Calculations with PET-OMat-S in UPET 0.3.1 are used to find the biaxial strain in the (0001) plane at which the density of AlAsO4 (P3_121) equals 3.053 g/cm³ to within 0.007 g/cm³. Only the settings 0, +1, +2 and +3 % were available for the runs.

A first run is made at +3 % and gives 3.006 g/cm³. It is known that stretching a crystal usually lowers its density. With the present value too low, the next run therefore uses +1 %, which yields 3.099 g/cm³. Drawing a straight line through the last two results puts the target at about +2.0 %, so the next run is at +2 %, the nearest setting available. It gives 3.052 g/cm³. Here the tolerance is met, and the search stops after three runs in total.